An electron affinity of 3.835 eV, with a tolerance of 0.100 eV, is to be found among 11 films that contain sulfur. Each candidate is calculated separately with PBE in CP2K. From earlier calculations, band gap is available for every candidate and is given in the table below.

```
candidate,crystal structure,film,band gap (eV)
Y2SO2(11-20),P-3m1,7.6 Å,2.574
CoSbS(100),Pmn2_1,3.6 Å,0.231
Pb3Se2S(001),Immm,13.0 Å,0.965
NiPt3S4(110),Pmmm,9.0 Å,0.244
ScTlS2(11-20),P6_3/mmc,9.5 Å,1.459
CdHgTeS(11-20),R3m,8.9 Å,1.019
MnZnSO(11-20),P3m1,7.3 Å,0.897
Ba2SO(11-20),P3m1,6.9 Å,2.030
BaHfS3(11-20),P3m1,8.9 Å,1.853
Ga2S3(11-20),R-3c,9.3 Å,0.655
CdHgS2(11-20),R3m,8.4 Å,1.156
```

Previous results on films that contain sulfur were used as a guide. For these, a larger band gap has mostly been accompanied by a smaller electron affinity.

A first calculation for ScTlS2(11-20) yields 2.822 eV. Too low a value is obtained, so the search moves to a smaller band gap. MnZnSO(11-20), at 0.897 eV, gives 3.796 eV. The search therefore stops here, since this is the crystal that was sought.